Calculations with r2SCAN+D3(BJ), carried out in GPAW 26.7.0, are used to find the strain along [0001] under uniaxial stress that brings the volume per atom of Ga2AsP (R3m) to 21.60 Å³, within 0.03 Å³. Runs exist for -1.5, 0, +1.5 and +3 % only.

Starting at 0 % yields 21.41 Å³. At this point the value is too low. From physics, stretching a crystal usually gives it more volume, so +1.5 % comes next, with a result of 21.61 Å³. With that, the result lies within the tolerance, and the search stops after two runs. An exact value of 21.60 Å³ corresponds, by interpolation, to about +1.43 %.